## Biaxial strain in the (001) plane required for a target mean nearest-neighbour distance in AlCl3 (C2/m)

This search finds the biaxial strain in the (001) plane for which AlCl3 (C2/m) reaches a mean nearest-neighbour distance of 2.324 Å, with a tolerance of 0.001 Å. Runs use PBE+D3(BJ) in Quantum ESPRESSO. Calculations can be set up at -2, -1, 0, +1 and +2 % and at no other settings.

At 0 %, the result is 2.329 Å. The current value is too high, and stretching a crystal usually moves its atoms apart. The search therefore moves to -2 %. The result there is 2.315 Å. A straight line through the last two runs reaches the target near -0.7 %. The nearest available setting, -1 %, gives 2.322 Å. Look at -1 % and 0 %. No other setting lies between them. The target of 2.324 Å falls between their results. But both results miss the tolerance. So the search ends with -1 % as the closest, at 2.322 Å. Drawing a straight line between the two results gives about -0.7 %.

For reference, the runs described above are tabulated below in chronological order.

\begin{tabular}{lr}
\hline
strain (\%) & mean nearest-neighbour distance (Å) \\
\hline
0 & 2.329 \\
-2 & 2.315 \\
-1 & 2.322 \\
\hline
\end{tabular}